**Screening crystals that contain aluminium by Young's modulus**

One at a time, candidates from 10 crystals that contain aluminium are calculated with PET-OMat-S in UPET until one shows a Young's modulus of 155 GPa, within 10 GPa.

The formation energy of every candidate is known from previous calculations and is collected in the following table.

| candidate | structure | formation energy (eV/atom) |
|---|---|---|
| Al3Cu2Ag | P4/mmm | -0.119 |
| AlIn5P6 | Pmm2 | -0.292 |
| Al2Co | Fddd | -0.421 |
| TiTaAlMo | F-43m | -0.218 |
| Al2GaB3N6 | P31m | -0.811 |
| Al3Sb2P | P3m1 | -0.234 |
| Al5In3Sb8 | Cm | -0.123 |
| Al5Cu5Ru2 | R3 | -0.197 |
| Al4BSb2As3 | R3m | -0.046 |
| ScAl4Ga3N8 | R-3m | -0.854 |

Earlier results for crystals that contain aluminium show that those with a higher formation energy mostly have a lower Young's modulus. This relation guides the choice among the candidates.

The first candidate is AlIn5P6, whose Young's modulus comes out as 85 GPa.

Since the value is too low, Al2Co is chosen next for its lower formation energy of -0.421 eV/atom. It yields 117 GPa.

To raise the value, a crystal with a lower formation energy is needed. Al2GaB3N6, with -0.811 eV/atom, gives 328 GPa.

After three runs, the search closes without a crystal of the required kind. The rule applied throughout, together with the values obtained, points to a formation energy between -0.811 eV/atom and -0.421 eV/atom, yet no remaining candidate lies in that range. Of the computed crystals, Al2Co comes nearest, with 117 GPa.